Finding the biaxial strain in the (001) plane at which Cu3HgC (Pm-3m) reaches a given mean nearest-neighbour distance

We wish to determine the biaxial strain in the (001) plane for which Cu3HgC (Pm-3m) has a mean nearest-neighbour distance of 2.176 Å, allowing a tolerance of 0.002 Å. Each trial is a calculation with PBE, carried out in the unnamed code. Runs may be carried out at -2.4, -1.2, 0, +1.2 and +2.4 %, and at no other settings.

We begin at -1.2 %, which yields 2.153 Å. Because stretching a crystal usually moves its atoms apart, a result that is too low tells us on which side of the current setting to look. The next run uses +1.2 % and yields 2.173 Å. The change was in the right sense but too small. The next run is therefore made further on, at +2.4 %, and gives 2.177 Å. The result therefore meets the target within the tolerance. In total, three runs were needed.

All of the runs described so far are summarised below in the order of their execution.

\begin{tabular}{lr}
\hline
strain (\%) & mean nearest-neighbour distance (Å) \\
\hline
-1.2 & 2.153 \\
1.2 & 2.173 \\
2.4 & 2.177 \\
\hline
\end{tabular}